## Matching a target Fermi velocity within a set of crystals that contain tantalum

Among 8 crystals that contain tantalum, the goal is a Fermi velocity of 7.4 ×10⁵ m/s, within 0.1 ×10⁵ m/s. Candidates are calculated individually with HSE06 using the unnamed code. For the structures themselves, a relaxation with r2SCAN was done first, and these calculations start from it.

As a guide, the mean atomic mass of all candidates is listed here.

\begin{tabular}{lr}
\hline
candidate & mean atomic mass (u) \\
\hline
Ta3Mo (Fm-3m) & 159.7 \\
TaPd2 (Immm) & 131.3 \\
TaIr (P4/mmm) & 186.6 \\
Ta3Nb (Fm-3m) & 158.9 \\
TaRh (P4/mmm) & 141.9 \\
Ta3Ru (Fm-3m) & 161.0 \\
TaAu (P4/mmm) & 189.0 \\
TaPt (P4/mmm) & 188.0 \\
\hline
\end{tabular}

Earlier results show that, for crystals that contain tantalum, those with a higher mean atomic mass mostly have a higher Fermi velocity. The choice of candidates follows this. Starting with Ta3Ru, the calculated Fermi velocity is 5.4 ×10⁵ m/s. That falls short, so the next candidate is TaPt, with a higher mean atomic mass of 188.0 u. Its result is 7.8 ×10⁵ m/s. A linear estimate based on the last two results points to a mean atomic mass of around 183.5 u. I took TaIr, whose mean atomic mass of 186.6 u is closest, and got 7.4 ×10⁵ m/s. So this is the one, and the search ends after three runs.